Setting the volume per atom of Na6ZnSn2 (C2/m) through the biaxial strain in the (010) plane

This section describes how I searched for the biaxial strain in the (010) plane at which the volume per atom of Na6ZnSn2 (C2/m) equals 26.75 Å³ within 0.05 Å³, with calculations at the PBEsol level in VASP 6.6.1. Only -2.4, -1.6, -0.8 and 0 % can be used as settings.

I started at 0 %, which gives 27.49 Å³.

I found the value to be too high. As stretching a crystal usually gives it more volume, the next setting to try was −1.6 %, and it gave 26.75 Å³.

This falls within the tolerance, which ends the search after two runs.